The search looks among 14 crystals that contain gallium for one with a bulk modulus of 64.46 GPa, within 6.00 GPa. Each candidate is calculated in turn with PET-OMat-S+D3(BJ) in UPET 0.3.1. Earlier calculations give the volume per atom of each candidate. The table below lists them.

| candidate | volume per atom (Å³) |
|---|---|
| GaIn3S6 (P1) | 24.756 |
| GaSe (P6_3mc) | 24.535 |
| GaInAs2 (P3m1) | 25.777 |
| GaTlSeS (P-6m2) | 25.931 |
| Sc2GaIn2N5 (R3m) | 11.483 |
| Al2GaP3 (P3m1) | 20.227 |
| GaIn2Se3 (C2/m) | 25.478 |
| GaIn3S4 (Pm) | 24.900 |
| Ga3InSb4 (P-4m2) | 30.299 |
| Al3GaTe2Se2 (P3m1) | 27.338 |
| Al3GaIn2N6 (Cm) | 12.212 |
| AlGaIn3Sb5 (Cm) | 32.446 |
| Al2GaP2N (P3m1) | 16.782 |
| Al2GaInSbAsP2 (Cm) | 24.073 |

Earlier results for crystals that contain gallium show that those with a larger volume per atom mostly have a lower bulk modulus. This trend guided the choice of candidates.

The first candidate is Al3GaIn2N6. Its bulk modulus is 166.61 GPa.

This lies above the target. A larger volume per atom is needed. Al2GaInSbAsP2 has 24.073 Å³ and gives 63.62 GPa.

This is the crystal that was looked for. No further crystals were checked.